Selecting from crystals that contain calcium by formation energy

Using SevenNet-l3i5 in SevenNet, candidates from 9 crystals that contain calcium are calculated one after another to find a formation energy of −1.8399 eV/atom, within 0.0700 eV/atom. Listed below is the volume per atom of every candidate, as obtained in earlier calculations.

```json
[
  {"candidate": "CaMg2Bi2", "structure": "P-3m1", "volume per atom (Å³)": 30.811},
  {"candidate": "CaSn2PbO6", "structure": "Pmm2", "volume per atom (Å³)": 14.034},
  {"candidate": "SrCaSn2O6", "structure": "P4/mmm", "volume per atom (Å³)": 13.671},
  {"candidate": "SrCaScReO6", "structure": "R-3m", "volume per atom (Å³)": 13.067},
  {"candidate": "CaSc2ZrO6", "structure": "I-42m", "volume per atom (Å³)": 12.463},
  {"candidate": "CaSn2O5", "structure": "Cmcm", "volume per atom (Å³)": 14.815},
  {"candidate": "CaSO4", "structure": "Cmcm", "volume per atom (Å³)": 13.220},
  {"candidate": "BaCaAs", "structure": "I4/mmm", "volume per atom (Å³)": 33.414},
  {"candidate": "KCaZrBiO6", "structure": "F-43m", "volume per atom (Å³)": 14.769}
]
```

Guiding the choice is a trend seen in earlier results for crystals that contain calcium, where a larger volume per atom mostly goes with a higher formation energy.

The search opens with CaSn2PbO6, which gives −1.7315 eV/atom. The value lies above the target, so the search turns to a smaller volume per atom and takes SrCaScReO6, at 13.067 Å³. This gives −2.6046 eV/atom. This is too low, so a crystal with a larger volume per atom is next: SrCaSn2O6, with 13.671 Å³. It gives −2.1179 eV/atom. After three runs, the screen ends without a match. Going by the results so far and the rule that guided the search, the wanted crystal should have a volume per atom between 13.671 Å³ and 14.034 Å³, yet none of the untried candidates falls in that range. The closest result was that of CaSn2PbO6, with −1.7315 eV/atom.